# Finding the pressure that gives GeAs2Te2S2 (Cm) a set volume per atom

At which pressure does GeAs2Te2S2 (Cm) reach a volume per atom of 22.586 Å³, within 0.200 Å³? PBEsol calculations in GPAW 26.7.0 answer this. The calculations can be run at 0, 2, 4 and 6 GPa and at no other setting.

The run at 0 GPa comes out at 25.300 Å³.

So far the value is too high, and pressure lowers the volume per atom. This points to 4 GPa, giving 22.694 Å³.

This matches 22.586 Å³ within the tolerance. The search ends after two runs.